Screening crystals of space group P-3m1 that contain silicon for a target minimum optical phonon frequency

There are 13 crystals of space group P-3m1 that contain silicon. We need one with a minimum optical phonon frequency of 98 cm⁻¹ within 5 cm⁻¹. Each candidate is run separately with PBEsol in VASP 6.6.1. The candidates and their volume per atom, as found in earlier calculations, are as follows.

```
candidate  volume per atom (Å³)
SiC2                        9.1
Fe2Si                      10.4
BaSi2                      24.6
Ti3MoSi2                   14.5
ZrSi2N3                     9.3
Si3Ge                      20.6
SiC                        10.7
Pd3Si2                     14.8
SrMg2Si2                   25.4
Ir3Si2                     14.1
SrSi2Pb2                   27.9
Si3C                       14.5
Co2NiSi6                   12.6
```

For crystals of space group P-3m1 that contain silicon, earlier results show a trend: those with a larger volume per atom mostly have a lower minimum optical phonon frequency. The search uses this.

SiC is calculated first and gives 153 cm⁻¹.

Too high. Next is a crystal with a larger volume per atom: Si3Ge, at 20.6 Å³. It gives 65 cm⁻¹.

Linear estimate from the last two results: volume per atom near 16.9 Å³. Closest remaining candidate: Pd3Si2, at 14.8 Å³. Result: 98 cm⁻¹.

This crystal fits the target 98 cm⁻¹. The search ends here, after three runs.